Finding the biaxial strain in the (0001) plane that gives MoS2 (P6_3/mmc) a wanted minimum direct gap

The task: find the biaxial strain in the (0001) plane at which MoS2 (P6_3/mmc) has a minimum direct gap of 2.08 eV, to within 0.04 eV. Each run is an HSE06 calculation in Quantum ESPRESSO 7.5. Before these calculations, the structures had been relaxed with a different method, rev-vdW-DF2. Only the settings -1.5, 0, +1.5 and +3 % are available for runs.

Start with +3 %: the result is 1.78 eV. The first result, taken at an end of the range, was too low. That leaves settings on one side only, so we go on with +1.5 %, which yields 1.96 eV. From the last two runs, a linear estimate puts the target at about +0.5 %. At 0 %, the nearest available setting, the result is 2.15 eV. No setting hits the target. The neighbours 0 % and +1.5 % give results on either side of 2.08 eV, but neither is within the tolerance. The closer one is 0 %, with 2.15 eV. A straight line between the two reaches 2.08 eV at about +0.6 %.

All runs described so far are collected in the following table in the order of calculation.

\begin{tabular}{lr}
\hline
strain (\%) & minimum direct gap (eV) \\
\hline
3 & 1.78 \\
1.5 & 1.96 \\
0 & 2.15 \\
\hline
\end{tabular}